**Search among crystals that contain chlorine for a given density**

Target density: 1.6 g/cm³, within 0.2 g/cm³. Candidates: 12 crystals that contain chlorine. Calculated one by one, PBE, VASP 6.6.1.

Table of candidates with their known mean atomic mass:

| candidate | structure | mean atomic mass (u) |
|---|---|---|
| Zr4AlCl | F-43m | 71.2 |
| AuBiCl4 | F-43m | 91.3 |
| LiCl | P4_2/mnm | 21.2 |
| CCl2F2 | P-3m1 | 24.2 |
| SiCl | R-3m | 31.8 |
| Al4Cl | P1 | 28.7 |
| Ca3Cl2 | P-3m1 | 38.2 |
| Zr4Cl | R-3m | 80.1 |
| CsGaCl2 | P-3m1 | 68.4 |
| HfH3Cl | Cmcm | 43.4 |
| ZnCl3 | P6_3/mmc | 42.9 |
| AgCl | CsCl type | 71.7 |

Earlier results on crystals that contain chlorine: mean atomic mass and density mostly rise together. A higher mean atomic mass usually means a higher density. This guides which candidate to try.

Began with CCl2F2, which gives 2.7 g/cm³. Over target, so lower mean atomic mass next. Candidate LiCl, mean atomic mass 21.2 u. Result: 1.6 g/cm³. The crystal we looked for is found. The search ends.